Comparing films that contain indium against a target surface energy

Among 9 films that contain indium, we look for one with a surface energy of 0.187 J/m², within 0.030 J/m², calculating each candidate separately with MACE-MPA-0 in MACE 0.3.16.

The mean nearest-neighbour distance of each candidate is known from earlier calculations and is listed below.

| candidate | crystal structure | film | mean nearest-neighbour distance (Å) |
|---|---|---|---|
| AlInCu2O4(10-10) | P-3m1 | 10.6 Å | 1.90 |
| AlInO3(11-20) | R3m | 8.2 Å | 1.90 |
| GaIn2As2P(11-20) | P3m1 | 4.2 Å | 2.49 |
| In3Ni2(10-10) | P-3m1 | 3.8 Å | 2.54 |
| ScZnInO4(11-20) | R3m | 5.1 Å | 2.00 |
| NaInSe2(11-20) | R-3m | 4.0 Å | 2.70 |
| GaInSbN(11-20) | P3m1 | 7.8 Å | 2.16 |
| GaIn2Sb3(010) | Imm2 | 20.7 Å | 2.75 |
| InTe(10-10) | NiAs type | 11.2 Å | 3.09 |

Earlier results indicate that, for films that contain indium, the surface energy is mostly lower where the mean nearest-neighbour distance is larger. The choice of candidates follows this pattern.

1. For GaInSbN(11-20), the first candidate, the calculated surface energy is 0.235 J/m².
2. To bring the value down, the search moves to a larger mean nearest-neighbour distance. With 2.49 Å, GaIn2As2P(11-20) is chosen, and it gives 0.446 J/m².
3. The rule of thumb did not hold for GaIn2As2P(11-20), whose result lies further from the target. The mean nearest-neighbour distance alone does not decide the outcome, and the search continues. Since the value is too high, we turn to GaIn2Sb3(010), with a larger mean nearest-neighbour distance of 2.75 Å. The result is 0.409 J/m².
4. The result lies above the target. The next candidate therefore has a larger mean nearest-neighbour distance: InTe(10-10), at 3.09 Å, which gives 0.168 J/m².

That matches the target of 0.187 J/m², so this is the crystal that was sought.